### Searching crystals that contain gallium for the desired formation energy

Among 10 crystals that contain gallium, the one with a formation energy of −0.34 eV/atom, within 0.02 eV/atom, was sought by calculating one candidate after another with PBE in CP2K 2026.2. The following table gathers the mean nearest-neighbour distance of the candidates, taken from earlier calculations.

| candidate | structure | mean nearest-neighbour distance (Å) |
|---|---|---|
| AlGaInAs3 | Cm | 2.5197 |
| ZnAlGa | P4mm | 2.7171 |
| GaCuSe2 | I-42d | 2.4545 |
| TaNbGa6 | C2/m | 2.7077 |
| NaGaSi2O6 | C2/c | 1.7402 |
| Sr2GaIn2Pb | P3m1 | 3.0870 |
| Nb3V3GaGe | R3 | 2.5481 |
| Ga3Ge | P6_3/mmc | 2.9839 |
| AlGa3Sb3P | P3m1 | 2.5790 |
| Ga2In3SbAsP3 | Pm | 2.5406 |

The choice of candidates was guided by a trend seen earlier for crystals that contain gallium: where the mean nearest-neighbour distance is larger, the formation energy is mostly higher as well. The search begins with Ga3Ge, which gives a formation energy of 0.12 eV/atom. To bring the value down, the search moves to a smaller mean nearest-neighbour distance and takes ZnAlGa (2.7171 Å), which gives 0.07 eV/atom. Since the result lies above the target, the next candidate has a smaller mean nearest-neighbour distance. It is AlGaInAs3, at 2.5197 Å, and it gives −0.34 eV/atom. The value is close enough to −0.34 eV/atom to identify this crystal as the one sought, after three runs.